Search over thickness of a film with (11-20) faces for ZnCdTe2 (P3m1): the ionisation energy should come to 5.544 eV within 0.010 eV. Calculations: r2SCAN, the unnamed code. Runs are limited to 6.6, 8.8, 11 and 13.3 Å.

Starting at 8.8 Å, the result is 5.643 eV.

This is too high, but one point gives no direction. Trying 13.3 Å, which gives 5.500 eV.

The target sits between 8.8 Å and 13.3 Å, so 11 Å is next. Result: 5.538 eV.

That is near enough to 5.544 eV, so the search ends after three runs.